For BaO (NiAs type), we look for the biaxial strain in the (0001) plane that gives a volume per atom of 21.178 Å³ (within 0.030 Å³). Calculations with PBE in Quantum ESPRESSO 7.5 will tell us. Our choice is limited to -1, -0.5, 0, +0.5 and +1 %. Any other setting is outside what we can compute.

First try: +1 %. This gives 21.511 Å³. Physics tells us that stretching a crystal usually gives it more volume. The value is too high, so we step to +0.5 %. The result is 21.338 Å³. A linear estimate from the last two runs puts the target near +0.04 %. We take the closest setting we have, 0 %. The result is 21.165 Å³. This is within the tolerance, and the search ends. In total we made three runs.